The goal is a density of 10.163 g/cm³ for TaMnAlCo (F-43m), with a tolerance of 0.005 g/cm³. We vary the strain along [110] under uniaxial stress and calculate each case with MACE-MPA-0 in MACE 0.3.16. The choice is restricted. Runs are possible at -0.75, 0, +0.75 and +1.5 %, and not at values in between.

A first calculation at -0.75 % gives 10.229 g/cm³. Here the result is too high. Since stretching a crystal usually lowers its density, we can tell where to look rather than guess. The next run uses 0 %, and it yields 10.199 g/cm³. Following the straight line through the last two runs leads to about +0.90 %. So the next run is at +0.75 %, which yields 10.166 g/cm³. We are now within the tolerance, and the search is complete.